Using PBEsol in Quantum ESPRESSO 7.5, we look for the biaxial strain in the (100) plane at which the volume per atom of NbAlO4 (Pnc2) equals 10.09 Å³ to within 0.02 Å³. Keep in mind that calculations are available only at -2.25, -1.5, -0.75 and 0 %, so the answer has to be one of these settings.

A first run at -1.5 % gives 9.88 Å³.

So far the result is too low. Recall that stretching a crystal usually gives it more volume. Following that, we try 0 % next and obtain 10.09 Å³. That is within the tolerance, which ends the search after two runs.